Our target is a density of 7.1 g/cm³, with a tolerance of 0.3 g/cm³. The candidates are 16 crystals that contain hafnium. We compute their densities one by one with r2SCAN in VASP. The following table lists the mean atomic mass of each candidate, which is known beforehand.

```
candidate	mean atomic mass (u)
HfTi3S8 (C2/m)	48.2
ZrHf3Nb2N6 (P-3m1)	74.7
MgHfTiPbO6 (F-43m)	55.4
Hf3Ti3Cr2N8 (Immm)	55.9
Hf3VN4 (R-3m)	80.3
HfGa6W (C2/m)	97.6
Hf2Al3C4 (P6_3/mmc)	54.0
HfMoCN (P-6)	75.1
RbHf2AlO6 (P4/mmm)	56.5
HfV3N4 (I4/mmm)	48.4
Hf2VC3 (P2_1/m)	74.0
HfZnN2 (R-3m)	68.0
Hf3Rh3SiGe2 (P-6)	113.1
ZrHf2W3N6 (P3)	90.3
HfSi2N4 (Imma)	41.5
HfTi7S8 (P-6m2)	48.1
```

Among crystals that contain hafnium, a higher mean atomic mass mostly goes with a higher density. This is known from earlier results. It helps us choose the next candidate.

The first candidate is HfTi7S8. Its density comes out as 5.3 g/cm³. We are below the target. We therefore move to a higher mean atomic mass. The candidate HfZnN2 has 68.0 u and gives 10.2 g/cm³. A linear estimate from the last two results suggests a mean atomic mass of about 55.4 u. Among those left, MgHfTiPbO6 is nearest, at 55.4 u. Its result is 7.3 g/cm³. This is within the tolerance. So this crystal is the one we were looking for.